Target: a band gap of 8.46 eV, within 0.10 eV, for one of 12 crystals that contain silicon. Calculations are done one at a time with GLLB-SC in GPAW. Relaxation of the structures was done separately, with PBE, before the runs listed here.

Already available for all candidates is the mean atomic mass:

| candidate | mean atomic mass (u) |
|---|---|
| Si5Ge (P3m1) | 35.51 |
| Si5SnC6 (P31m) | 27.60 |
| Mg2SiO4 (spinel) | 20.10 |
| Si2Ge (C2/c) | 42.93 |
| Si3GePb2N8 (Pm) | 48.81 |
| Ru2SiGe (P2_1) | 75.71 |
| SiGe2 (C2/m) | 57.78 |
| TiSiC2 (R3m) | 24.99 |
| Si14GeSn (P-42m) | 36.53 |
| SiGe (P3m1) | 50.36 |
| Si3Ge13 (Cm) | 64.28 |
| SiGe (Cm) | 50.36 |

Choice of candidate uses a trend from earlier results: among crystals that contain silicon, those with a higher mean atomic mass mostly have a smaller band gap.

The first calculation, for Si5Ge, gives 0.98 eV. To bring the value up, Mg2SiO4 is chosen (mean atomic mass 20.10 u, lower). Result: 8.43 eV. Match found. The search ends with this crystal.